Calculations with PBE in SIESTA 5.4.2 are carried out at several settings of strain along [001] under uniaxial stress in order to determine where the volume per atom of CoNiSi4 (P4/mmm) reaches 13.10 Å³, within 0.01 Å³. The set of admissible settings is restricted to -1.5, -0.75, 0, +0.75 and +1.5 %.

A first calculation is carried out at −0.75 %. It gives 13.12 Å³.

At this stage the result is too high. It is known that stretching a crystal usually gives it more volume. The search therefore moves to −1.5 %, where the calculated value is 13.09 Å³. The deviation from 13.10 Å³ is within the tolerance. The search is therefore complete after two runs.